Calculations with PBEsol in Quantum ESPRESSO are used to find out at which biaxial strain in the (0001) plane the minimum direct gap of AlBAs2 (R3m) equals 0.446 eV, within 0.010 eV. Only the following settings are available for runs: -0.8, 0, +0.8 and +1.6 %.

Starting at +0.8 %, we find 0.480 eV. The first value lies above the target. To learn which way to move, we add a run at 0 %, giving 0.539 eV. If the value changes linearly, the target lies at about +1.26 %. So we take +1.6 %, the nearest setting, and find 0.420 eV. No setting meets the target of 0.446 eV. Its value lies between the results for the neighbouring settings +0.8 % and +1.6 %, but both miss the tolerance. The nearer one is +1.6 %, which gives 0.420 eV. Interpolating linearly between them, the target would be reached at about +1.25 %.

The runs discussed so far are summarised below, in the sequence in which they were performed.

```
strain (%)  minimum direct gap (eV)
0.8                           0.480
0                             0.539
1.6                           0.420
```